### Screening crystals of four elements for a target band gap

Goal: a band gap of 2.035 eV, within 0.100 eV, among 9 crystals of four elements. One candidate per run, calculated with RPBE in GPAW. Crystal structures come from a prior relaxation with PBEsol.

Each candidate is listed with its known mean atomic mass:

```json
[
  {"candidate": "ZrHfTiO6", "structure": "P3m1", "mean atomic mass (u)": 45.95},
  {"candidate": "ScAlInN3", "structure": "P2_1", "mean atomic mass (u)": 38.13},
  {"candidate": "Ni2Pt2SiGe3", "structure": "Pm", "mean atomic mass (u)": 94.19},
  {"candidate": "TiAlInP3", "structure": "P3m1", "mean atomic mass (u)": 47.10},
  {"candidate": "AlGaIn2O6", "structure": "P-6m2", "mean atomic mass (u)": 42.23},
  {"candidate": "Ga3InSb2As2", "structure": "Pm", "mean atomic mass (u)": 89.67},
  {"candidate": "Co2NiSn2S2", "structure": "C2/m", "mean atomic mass (u)": 68.30},
  {"candidate": "BaCaZr2O6", "structure": "P4/mmm", "mean atomic mass (u)": 45.59},
  {"candidate": "BaTi2SnO6", "structure": "Fm-3m", "mean atomic mass (u)": 44.78}
]
```

In earlier results on crystals of four elements, mean atomic masses and band gaps mostly move in opposite directions, a higher mean atomic mass going with a smaller band gap. The search relies on this.

Starting with Ga3InSb2As2, the result is 0.000 eV. The result lies below the target, so the search moves to a lower mean atomic mass. TiAlInP3, at 47.10 u, gives 0.000 eV. Too low. A candidate with a lower mean atomic mass is next, ScAlInN3 (38.13 u), which gives 2.539 eV. A straight line through the last two results puts the target at a mean atomic mass of about 39.91 u. Of the remaining candidates, AlGaIn2O6 comes nearest (42.23 u) and gives 1.978 eV. This is the crystal being looked for. The search ends after four runs.